The aim is to identify, among 11 silicon vacancies in crystals that contain silicon, one whose defect formation energy equals 3.12 eV within 0.30 eV. Each candidate is calculated separately in VASP 6.6.1 using PBEsol.

Previous calculations give the following values of the outward shift of the neighbours for the candidates.

| candidate | crystal structure | defect | mean outward shift of neighbours (Å) |
|---|---|---|---|
| Si4Ge3Sn | P3m1 | Si vacancy (next to 4 Si), cell of 31 atoms | -0.550 |
| HfTi3Si4 | Pm | Si vacancy (site 3 of 4), cell of 31 atoms | -0.015 |
| Ti3SiC2 | P6_3/mmc | Si vacancy, cell of 47 atoms | -0.003 |
| Si2Ge3C | Cm | Si vacancy (next to 2 C), cell of 35 atoms | 0.472 |
| CaSi2 | R-3m | Si vacancy (site 1 of 2), cell of 23 atoms | -0.429 |
| Si5C | P3m1 | Si vacancy (site 1 of 5), cell of 23 atoms | -0.380 |
| Zr3Si3N8 | R3 | Si vacancy, cell of 27 atoms | 0.435 |
| MgSiN2 | Pna2_1 | Si vacancy, cell of 31 atoms | 0.209 |
| Si3C | P3m1 | Si vacancy (site 8 of 9), cell of 35 atoms | -0.051 |
| Si3SnC4 | Cm | Si vacancy (site 3 of 3), cell of 31 atoms | 0.474 |
| LaSi | Pnma | Si vacancy, cell of 31 atoms | 0.080 |

The search is guided by earlier results for silicon vacancies in crystals that contain silicon: in these, a larger outward shift of the neighbours is mostly accompanied by a higher defect formation energy.

For the first candidate, the Si vacancy in Si3C, the calculation yields -0.79 eV. Too low. The search turns to the Si vacancy in Zr3Si3N8, whose outward shift of the neighbours of 0.435 Å is larger, and finds 6.68 eV. A linear estimate from the two most recent results places the target near an outward shift of the neighbours of 0.203 Å. The closest remaining candidate is the Si vacancy in MgSiN2 (0.209 Å), which yields 12.05 eV. Contrary to expectation, the Si vacancy in MgSiN2 gives a value further from the target. The outward shift of the neighbours is evidently not the only factor, and the search proceeds. With the value too high, the Si vacancy in HfTi3Si4 is chosen next for its smaller outward shift of the neighbours of -0.015 Å. The calculation returns 3.07 eV. The Si vacancy in HfTi3Si4 meets the target, with 3.07 eV, after four runs.